**Lattice parameter c of Cd2HgI3Br3 (I-4m2) as a function of pressure**

This search looks for the pressure that gives Cd2HgI3Br3 (I-4m2) a lattice parameter c of 23.5484 Å, with a tolerance of 0.0900 Å. All runs use PBE+D3(BJ) in VASP 6.6.1. Runs are available only at 0, 0.5, 1 and 2 GPa.

At 1 GPa, the first result is 24.1815 Å.

It is known that pressure usually shortens the lattice parameters. The value so far being too high, 2 GPa was chosen next and gave 23.5112 Å. The value is close enough to the target, so no further run is needed. The search took two runs.